Which of 11 crystals that contain bismuth has a volume per atom of 19.1 Å³, within 0.5 Å³? To answer this, the volume per atom is calculated with PBEsol in the unnamed plane-wave code for one candidate after another. The table below lists the mean atomic mass of each candidate, which is already known.

```
candidate     structure  mean atomic mass (u)
Cs2NaBiF6         Fm-3m                    61
Cs2AgBiBr6        Fm-3m                   106
Bi2Se3      tetradymite                   131
BiS                P4mm                   121
BiTe              P-3m1                   168
BiBrO            P4/nmm                   102
Bi2Pt              Pa-3                   204
Bi2S3              Pnma                   103
BiTe               R-3m                   168
Mg3BiSb              Cm                    81
Be3BiSb           Pm-3m                    72
```

Since earlier results for crystals that contain bismuth mostly pair a higher mean atomic mass with a larger volume per atom, the mean atomic mass of each candidate serves as a guide to its volume per atom. The search begins with Bi2S3. Its volume per atom is 24.3 Å³. That is too high. A candidate with a lower mean atomic mass is needed, so Be3BiSb (72 u) comes next and gives 20.2 Å³. A straight line through the last two results puts the target at a mean atomic mass of about 64 u. Of the candidates left, Cs2NaBiF6 comes nearest, at 61 u, and it gives 19.2 Å³. With this result, the search for a crystal near 19.1 Å³ is complete.